Which of 8 crystals of space group P2_1 has an electronic permittivity of 5.316, within 0.100? We calculate the electronic permittivity for one candidate at a time with PBE in VASP. Earlier calculations provide the following values of the minimum direct gap for the candidates.

```
candidate  minimum direct gap (eV)
HfSiN2O                      3.726
ZrSiN2O                      3.243
CsAsH2O4                     3.907
Al2GaAsN2                    2.007
ZrGeO4                       3.015
Zn2SiGeN4                    2.536
CsPH2O4                      5.190
CsSbH2O4                     2.838
```

The choice follows a trend in earlier results for crystals of space group P2_1: where the minimum direct gap is larger, the electronic permittivity is mostly lower. First, we calculate CsPH2O4 and obtain 2.328. Since the value is too low, the next choice is HfSiN2O, with a smaller minimum direct gap of 3.726 eV. The calculation returns 3.968. The last two results suggest, by a linear estimate, a minimum direct gap of about 2.523 eV, so the next candidate is Zn2SiGeN4 (2.536 eV). Its result is 5.347. This meets the target of 5.316, and the search stops after three runs.